**Which strain along [010] under uniaxial stress gives Zr6CN5 (C2/m) the required density**

PBEsol calculations in VASP 6.6.1 locate the strain along [010] under uniaxial stress that gives Zr6CN5 (C2/m) a density of 7.20 g/cm³, within 0.01 g/cm³. The setup permits calculations at -2, -1, 0, +1 and +2 % and at no other settings.

We start at 0 % and obtain 7.27 g/cm³. The current result is too high, and stretching a crystal usually lowers its density. The search therefore tries +2 % next and obtains 7.20 g/cm³. That result meets the tolerance, and the search ends after two runs.